### Lattice thermal conductivity at 300 K of ZnBeSe2 (R3m) as a function of biaxial strain in the (0001) plane

Which biaxial strain in the (0001) plane gives ZnBeSe2 (R3m) a lattice thermal conductivity at 300 K of 21.46 W/(m K), within 0.09 W/(m K)? This is found by calculation, with PBEsol in VASP. The choice is restricted to 0, +0.5, +1 and +1.5 %.

The first run, at 0 %, gives 22.61 W/(m K). Since the first run sat at the edge of the available settings and its value was too high, the remaining settings all lie on one side. Of these, +1 % is tried next and gives 21.46 W/(m K). This lies close enough to the target of 21.46 W/(m K), and the search stops after two runs.